Sought: the biaxial strain in its plane that gives GeSeS (single layer) a minimum optical phonon frequency of 118.5 cm⁻¹, within 0.5 cm⁻¹. All runs were made with MACE-MPA-0 in MACE. No settings other than -2, -1, 0, +1 and +2 % were considered in the calculations.

The search is started at 0 %, where 123.1 cm⁻¹ is obtained. This is too high, and the direction cannot be told from one run, so a second run is made at −1 %, giving 126.4 cm⁻¹. The target is estimated at about +1.4 % by a straight line through the two latest runs. The nearest setting that can be used is +1 %, and it gives 120.2 cm⁻¹. The last two runs, joined by a straight line, place the target at about +1.5 %. At +2 %, the nearest setting available, 118.8 cm⁻¹ is obtained. The target 118.5 cm⁻¹ is thereby reached within the tolerance, and no further runs were made.